Goal: find which of 12 crystals that contain bismuth has an elastic constant C44 of 4 GPa, within 1 GPa. The elastic constant C44 is calculated for one candidate at a time with PBE+D3(BJ) in VASP.

Known formation energy of the candidates, taken from earlier calculations:

| candidate | structure | formation energy (eV/atom) |
|---|---|---|
| BiI3 | P-31m | -0.78 |
| BiSe | P-3m1 | -0.33 |
| BiPTe2Se | R3m | -0.06 |
| BiSbBr6 | R3 | -0.90 |
| BiAsTe2Se | R3m | -0.16 |
| YBiS2O | P4/nmm | -1.85 |
| Bi2S3 | R-3m | -0.47 |
| Bi2Te2O | P4/nmm | -0.51 |
| InBiTeSe2 | R3m | -0.35 |
| BiSbS3 | R3m | -0.40 |
| BiTe | P-3m1 | -0.20 |
| Bi2Te2Se | R-3m | -0.30 |

The choice follows earlier results for crystals that contain bismuth: those with a higher formation energy mostly have a higher elastic constant C44 as well. A first calculation for Bi2Te2O gives 6 GPa. That is too high, so the next candidate should have a lower formation energy: BiI3, with -0.78 eV/atom, which gives 4 GPa. The search ends here, with this crystal as the answer.